## Locating the biaxial strain in the (0001) plane at which TiSe2 (CdI2 type) reached the desired density

Calculations with LDA in CP2K 2026.2 were made to find at which biaxial strain in the (0001) plane the density of TiSe2 (CdI2 type) would come to 5.73 g/cm³, with a tolerance of 0.02 g/cm³. No settings other than -3.6, -2.4, -1.2 and 0 % could be used for the runs.

The value obtained in the first run, at 0 %, was 5.67 g/cm³.

Because stretching a crystal usually lowers its density, and the value up to this point was too low, -2.4 % was taken as the next setting. It yielded 5.85 g/cm³.

By a linear estimate through the last two points, the target lay at about -0.8 %. At -1.2 %, the nearest setting that could be used, the result was 5.76 g/cm³.

The results for -1.2 % and 0 %, two neighbouring settings, bracketed the target of 5.73 g/cm³ without either lying within the tolerance, so no setting was found. The closest result, 5.76 g/cm³, came from -1.2 %. A linear estimate put the crossing at about -0.8 %.